This experiment searches 12 crystals of space group P2_1/m for a volume per atom of 15.8 Å³, allowing 0.2 Å³ either way. Each candidate is calculated separately with PBE+U, using VASP.

For every candidate, the mean atomic mass is known in advance:

```
candidate  mean atomic mass (u)
BaVF7                      35.7
Co2CuAgF6                  40.3
CrNiAgO4                   40.4
Ba2CrP2O9                  38.0
VCrNi2O6                   31.6
CrTlO2F2                   54.4
Rb2VTlO4                   61.3
VMn2CrO6                   30.9
V3TlO8                     40.4
V2FePb2O8                  53.9
CrCuO2F2                   30.9
EuMoB3                     56.1
```

The choice of candidates is guided by a trend seen in earlier results for crystals of space group P2_1/m: where the mean atomic mass is higher, the volume per atom is mostly larger as well.

1. The first run is for Co2CuAgF6 and gives 12.7 Å³.
2. The result lies below the target, which points to a higher mean atomic mass. The next candidate is V2FePb2O8, with 53.9 u, and it gives 15.8 Å³.

This value satisfies the tolerance, and the search among the crystals stops with this one.